## Pressure as a control parameter for the lattice parameter a of NaCl (rock salt)

At which pressure does NaCl (rock salt) reach a lattice parameter a of 5.455 Å, within 0.010 Å? We determine this by PET-OMat-S+D3(BJ) calculations with UPET 0.3.1. For this question, only the settings 0, 1, 2, 3 and 4 GPa are open to us in the runs.

We start at 0 GPa and obtain 5.578 Å.

Known from physics: pressure usually shortens the lattice parameters. With the current value too high, the search moves to 1 GPa and obtains 5.513 Å.

The last two runs, joined by a straight line, point to roughly 1.9 GPa. At 2 GPa, the nearest setting available, the result is 5.462 Å.

That meets the target of 5.455 Å: at 2 GPa the result is 5.462 Å. The search took three runs.